Calculations with PBEsol in VASP 6.6.1 were run to find the share of Ag replaced by Cu that brought the mean nearest-neighbour distance of Ag (hcp) to 2.5213 Å within 0.0060 Å. The available runs covered 0, 25, 50, 87.5 and 100 %, and nothing in between or beyond.

The search started at 25 %, which gave 2.7600 Å. The first value was above the target. A probe at 0 % was made next and yielded 2.8682 Å. A linear estimate from the last two results put the target at about 80 %. The run was made at 87.5 %, the closest setting, and gave 2.5376 Å. The change was in the right direction but too small. A run further on, at 100 %, gave 2.5232 Å. The tolerance was met, and the search ended here.